The aim is to find, among 10 films that contain germanium, a crystal whose electron affinity is 3.81 eV within 0.09 eV. We use HSE03 in VASP and calculate one candidate at a time. Before these calculations, all structures had been relaxed with PBE. The band gap of each candidate is known from previous calculations and is given in the table.

```json
[
  {"candidate": "Sc2GeTe3Se(010)", "crystal structure": "Imm2", "film": "8.8 Å", "band gap (eV)": 1.0},
  {"candidate": "TiGeO4(010)", "crystal structure": "Cmmm", "film": "16.3 Å", "band gap (eV)": 2.3},
  {"candidate": "SiGe5(010)", "crystal structure": "Imm2", "film": "18.2 Å, H-capped", "band gap (eV)": 1.0},
  {"candidate": "Ge2TeS(010)", "crystal structure": "Cm", "film": "4.0 Å", "band gap (eV)": 1.5},
  {"candidate": "GeO2(001)", "crystal structure": "P4_12_12", "film": "11.0 Å", "band gap (eV)": 3.4},
  {"candidate": "SiGe2(100)", "crystal structure": "I-4m2", "film": "8.0 Å, H-capped", "band gap (eV)": 1.7},
  {"candidate": "GePbSe2(110)", "crystal structure": "P4/mmm", "film": "11.9 Å", "band gap (eV)": 1.2},
  {"candidate": "SiGeO4(001)", "crystal structure": "P2/c", "film": "7.0 Å", "band gap (eV)": 4.3},
  {"candidate": "ZnGeP2(110)", "crystal structure": "I-42d", "film": "3.9 Å", "band gap (eV)": 1.8},
  {"candidate": "GeSnS2(010)", "crystal structure": "Cm", "film": "7.9 Å", "band gap (eV)": 1.4}
]
```

For films that contain germanium, earlier results suggest that the band gap and the electron affinity tend to rise together. That helps in choosing which candidate to try.

First we calculate ZnGeP2(110) and obtain 4.24 eV.

We need a lower value, so we choose GeSnS2(010) with its smaller band gap of 1.4 eV. It gives 3.67 eV.

Linear estimation from the last two results points to a band gap of about 1.5 eV. Next is Ge2TeS(010), closest at 1.5 eV, giving 3.85 eV.

This crystal meets the target of 3.81 eV, so the search stops after three runs.